# Li2TaNbO6 (Amm2): determination of the biaxial strain in the (100) plane that yields a target band gap

The target is a band gap of 3.41 eV for Li2TaNbO6 (Amm2), with an accepted deviation of 0.01 eV. The required biaxial strain in the (100) plane is found from a series of PBEsol calculations in Quantum ESPRESSO 7.5. Calculations can be performed only at -1.5, -0.75, 0, +0.75 and +1.5 %.

Starting at -1.5 %, the first result is 3.37 eV. The first run was made at the extreme setting of the range, and the value obtained there was too low. Only settings on one side remain, so -0.75 % is run next. It gives 3.39 eV. A straight line through the last two runs reaches the target at about 0.00 %. The nearest available setting, 0 %, is used next and gives 3.41 eV. With this result inside the tolerance, the search is complete after three runs.

The runs described in this section are collected below in the sequence in which they were made.

```
strain (%)  band gap (eV)
-1.5                 3.37
-0.75                3.39
0                    3.41
```